The task is to find the strain along [110] under uniaxial stress at which the uniaxial stress of BaTe (rock salt) reaches -0.268 GPa, within 0.050 GPa. This is determined by calculations with PBEsol in VASP. Settings other than -1.5, -0.75, +0.75 and +1.5 % cannot be run.

Run 1 at -1.5 % gives -0.525 GPa. More stretching needs more tensile stress, and the value so far is too low. The next run accordingly uses -0.75 % and yields -0.262 GPa. This meets the target of -0.268 GPa within the tolerance, and the search stops here. For exactly -0.268 GPa, interpolation between the runs gives a setting of about -0.767 %.